### Search among crystals of four elements for a prescribed effective electron mass

Among 13 crystals of four elements, a crystal with an effective electron mass of 0.36 mₑ, within 0.03 mₑ, was sought. The effective electron mass was calculated for one candidate at a time with PBEsol in VASP. Earlier calculations give the following values of the band gap for the candidates.

| candidate | structure | band gap (eV) |
|---|---|---|
| K2H2SO | Pm | 3.13 |
| YScIn2N4 | P4mm | 0.53 |
| Ga3B3As5N | P31m | 0.99 |
| Li2La2Ti3O10 | I4/mmm | 2.09 |
| RbLiNb2O6 | R32 | 1.74 |
| Y2TiSiO7 | Cm | 4.32 |
| Lu2MgHfO6 | R3 | 4.50 |
| Sr2ZnTeO6 | I4/m | 1.67 |
| Zn2Pb2Te3S | Pm | 0.33 |
| Ca2Mg4Te3S3 | C2/m | 1.38 |
| BaCaZr2O6 | Imm2 | 3.69 |
| ZnGeBi2O6 | R3 | 3.01 |
| Zn2CdHgS4 | Pm | 0.75 |

Within crystals of four elements, earlier results link a larger band gap to a larger effective electron mass in most cases. The candidates were chosen on this basis.

1. The search starts with Zn2Pb2Te3S, which gives 0.12 mₑ.
2. Too low. Moving to a larger band gap, the next candidate is Zn2CdHgS4 (0.75 eV), which yields 0.10 mₑ.
3. Against the rule of thumb, Zn2CdHgS4 lies further from the target. Other factors than the band gap evidently matter. The search continues. Since the value falls short of the target, Ca2Mg4Te3S3 was taken next because of its larger band gap of 1.38 eV. The result is 0.42 mₑ.
4. A straight line through the last two points reaches the target at a band gap of about 1.26 eV. Among the candidates not yet calculated, Ga3B3As5N (0.99 eV) is closest and yields 0.36 mₑ.

This crystal meets the criterion, and the search stops here.